For MoSeS (single layer), the biaxial strain in its plane is varied until the calculated maximum zone-centre phonon frequency without LO shift equals 424.10 cm⁻¹ within 0.50 cm⁻¹. All runs use PBE in GPAW. Calculations are available only at the following settings: 0, +0.5, +1 and +2 %.

The starting point is 0 %. The result there is 428.72 cm⁻¹. With the first run at the limit of the range giving too high a value, the remaining settings all lie on one side of it. Of these, +0.5 % is taken next. The result is 426.52 cm⁻¹. A linear estimate from the last two runs places the target near +1.05 %. The run is therefore made at +1 %, the closest available setting, and gives 424.28 cm⁻¹. This is within the tolerance of the target, and the search ends.